# Finding the strain along [010] under uniaxial stress that gives SiGe5N8 (Pm) the wanted minimum direct gap

Our question is this: which strain along [010] under uniaxial stress brings the minimum direct gap of SiGe5N8 (Pm) to 2.215 eV, to within 0.004 eV? To find out, we run calculations with PBE in GPAW. For this question, the runs are limited to 0, +0.75, +1.5 and +2.25 %. Other settings cannot be computed here.

The calculation at 0 % comes first and gives 2.302 eV. Here is what we know so far: the first run used the end of the range, and its value is too high. The remaining settings all lie on one side of it. Trying +0.75 % next, we get 2.280 eV.

The value moved towards the target but did not reach it, so we continue to +1.5 % and get 2.251 eV. A linear estimate based on the last two runs points to about +2.43 %. At +2.25 %, the nearest available setting, the result is 2.216 eV. That is close enough to the target of 2.215 eV, so the search stops here after four runs.